The volume per atom of In5Ni6Cu (Pmm2) is to be brought to 15.7 Å³, within 0.1 Å³, by varying the share of In replaced by Au. Each run is a PET-OMat-S calculation in UPET 0.3.1. Only the settings 0, 40, 60, 80 and 100 % are available for runs.

The search starts at 80 %, which gives 15.9 Å³.

Too high. With one run the direction is unknown, so a second run is made at 60 %. It gives 16.1 Å³.

By a straight line through the last two points, the target lies at about 100 %. 100 % is nearest and gives 15.7 Å³.

The target 15.7 Å³ is met within the tolerance, and the search ends.